We want to find the strain along [100] under uniaxial stress at which SrZr2PbO6 (I-42m) has a density of 6.521 g/cm³, within 0.006 g/cm³. To find it, we use calculations with SevenNet-0, carried out in SevenNet 0.13.0. Calculations are available only at the following settings: 0, +1, +2 and +3 %.

The search begins at 0 %, where the result is 6.562 g/cm³. The value so far is too high. Since stretching a crystal usually lowers its density, the next setting should lie on the side this indicates, so we try +1 %. It gives 6.532 g/cm³.

Since the last step helped but did not go far enough, the next run is at +2 %. It gives 6.503 g/cm³. The target of 6.521 g/cm³ lies between the results for +1 % and +2 %, which are neighbouring settings, but neither result is within the tolerance. The closer of the two is +1 %, at 6.532 g/cm³. A straight line between the two results reaches the target at about +1.4 %.